Among 10 crystals of space group R32, I searched for one with a formation energy of -2.5656 eV/atom, within 0.1000 eV/atom. The calculations used revPBE in SIESTA 5.4.2, one candidate per run. Each candidate's volume per atom is known from earlier calculations, as follows:

```
candidate  volume per atom (Å³)
ScGaO3                    11.30
VFeO3                     10.33
AlGaO3                     9.62
Ta2WN3                    10.84
LaYAl2O6                  10.98
Zn5Sn                     18.53
Ta2NbN3                   11.06
Mg2Zn                     19.81
GaInO3                    12.03
Zn5Pb                     19.59
```

For crystals of space group R32, earlier results link the two properties. Those with a larger volume per atom mostly have a higher formation energy. I picked candidates on that basis.

I started with LaYAl2O6, which gives -3.2660 eV/atom. Too low, so I picked GaInO3, whose volume per atom is larger at 12.03 Å³. Its result is -1.4801 eV/atom. Joining the last two results with a straight line, the target falls at a volume per atom of about 11.39 Å³. Of the remaining crystals, ScGaO3 is closest, at 11.30 Å³. It gives -2.5054 eV/atom. So this is the crystal that meets -2.5656 eV/atom.